**Biaxial strain in the (001) plane needed for the target density of SrSe (rock salt)**

We look for the biaxial strain in the (001) plane at which SrSe (rock salt) has a density of 4.53 g/cm³, within 0.02 g/cm³. All runs use PBEsol in VASP. The available settings are limited to -3, -1.5, 0, +1.5 and +3 %.

We start at 0 % and obtain 4.63 g/cm³. The value so far is too high. Since stretching a crystal usually lowers its density, the next run used +1.5 %, which gave 4.52 g/cm³. This is within tolerance of the target, so the search ends. By interpolation, the value would be exactly 4.53 g/cm³ at about +1.36 %.